# Finding the right biaxial strain in its plane for a chosen mean nearest-neighbour distance in MoS2 (single layer)

The question here is which biaxial strain in its plane brings the mean nearest-neighbour distance of MoS2 (single layer) to 2.412 Å, within 0.001 Å. We answer it with SevenNet-l3i5 calculations in SevenNet 0.13.0. The choice is limited to the settings that can actually be calculated, namely -1.6, -0.8, 0, +0.8 and +1.6 %.

The search opens at 0 %, with a result of 2.417 Å. With the current value too high, we can use a simple physical fact. Stretching a crystal usually moves its atoms apart. Following this, the search moves to -1.6 % and obtains 2.407 Å.

A straight line through the last two runs reaches the target at about -0.80 %. The nearest available setting is -0.8 %, which gives 2.412 Å. This is close enough to the target of 2.412 Å, and the search stops.

For reference, here are all the runs, in the order they were carried out.

```
strain (%)  mean nearest-neighbour distance (Å)
0                                         2.417
-1.6                                      2.407
-0.8                                      2.412
```